Target: a Young's modulus of 201.1 GPa, within 2.0 GPa. Candidates: 14 crystals that contain mercury. Each is calculated with PET-OMat-S in UPET, one at a time.

Earlier calculations give the volume per atom for each candidate. These values are listed below.

\begin{tabular}{lrr}
\hline
candidate & structure & volume per atom (Å³) \\
\hline
HgPb4Se5 & I4/mmm & 29.0 \\
Mg3Hg3Se5S & Cm & 28.1 \\
Ba2MnHgO4 & P4/mmm & 19.6 \\
Mg4ZnHgAs4 & P3m1 & 21.4 \\
Mg3HgTe3Se & R3m & 33.2 \\
Hg5TeSe4 & I-4m2 & 32.0 \\
Zn2Hg4Te3Se3 & Pm & 31.2 \\
ZnCdHgS3 & Cm & 24.2 \\
CdHg5S6 & Pm & 26.8 \\
Be5Hg2TeS6 & R3m & 18.8 \\
MgHg2Te2Se & Imm2 & 33.6 \\
ZnCd2HgSe4 & Cm & 28.4 \\
Cr12CdHgGe2 & Fm-3 & 12.9 \\
Hg3SeS2 & P31m & 28.3 \\
\hline
\end{tabular}

Earlier data on crystals that contain mercury show a trend. A larger volume per atom mostly comes with a lower Young's modulus.

The first candidate is CdHg5S6. Its Young's modulus comes out at 46.0 GPa. Too low. Next is Be5Hg2TeS6, whose volume per atom is smaller at 18.8 Å³. The result is 84.2 GPa. To bring the value up, a crystal with a smaller volume per atom is chosen. This is Cr12CdHgGe2 (12.9 Å³), which gives 202.0 GPa. This meets the target of 201.1 GPa. The search ends here.